Target mean nearest-neighbour distance of Si (P6_3/mmc): determination of the strain along [1-100] under uniaxial stress

At which strain along [1-100] under uniaxial stress does the mean nearest-neighbour distance of Si (P6_3/mmc) reach 2.352 Å, within 0.001 Å? Calculations with PET-OMat-S in UPET 0.3.1 answer this. Runs can be performed at -1, -0.5, 0, +0.5 and +1 % and at no other setting.

First run: 0 %, with 2.363 Å. So far the value is too high, and stretching a crystal usually moves its atoms apart. This points to −0.5 %, which gives 2.358 Å. A linear estimate from the last two runs puts the target near −1.10 %. The closest setting available is −1 %, which gives 2.352 Å. The target 2.352 Å is met within the tolerance, which ends the search after three runs.